### Picking one of the crystals that contain zinc by its longitudinal speed of sound

Here is our question. Which of 17 crystals that contain zinc has a longitudinal speed of sound of 5.878 km/s, within 0.100 km/s? We calculate the longitudinal speed of sound for one candidate at a time, using PET-MAD-S 1.6+D3(BJ) in UPET. For each candidate, the mean nearest-neighbour distance has been calculated before. These values are collected below.

```
candidate,mean nearest-neighbour distance (Å)
MgZnHgS3 (P3m1),2.4062
ZnAlBS4 (I-4),2.0337
BaZnSbF (P4/nmm),2.6865
MgZnSe2 (P3m1),2.4740
ZnTe (wurtzite),2.6287
ZnCdSiS4 (Imma),2.3516
Mg2ZnCdTe4 (P-4m2),2.7317
ZnCdAsI (R3m),2.5170
ZnTe (P6_222),2.6747
ZnO (zinc blende),1.9645
BaSr7Zn4S12 (Pm),2.5560
Zn2Cd2SeS3 (Pmm2),2.4231
Zn5Te3Se2 (R3m),2.5244
Zn2TeS (P3m1),2.4049
MgZn4Se2S3 (R3m),2.3564
Zn2BeHg3Te6 (Cm),2.6187
ZnHgSeS (R3m),2.4442
```

Here is a useful pattern from earlier results. Among crystals that contain zinc, the longitudinal speed of sound is mostly lower when the mean nearest-neighbour distance is larger. This guides the search.

The search starts at ZnTe (wurtzite). There the longitudinal speed of sound is 3.780 km/s.

The target is higher than this. We move to a crystal with a smaller mean nearest-neighbour distance. That is ZnO, at 1.9645 Å. The result is 5.894 km/s.

So this crystal matches the target of 5.878 km/s. We can stop the search now.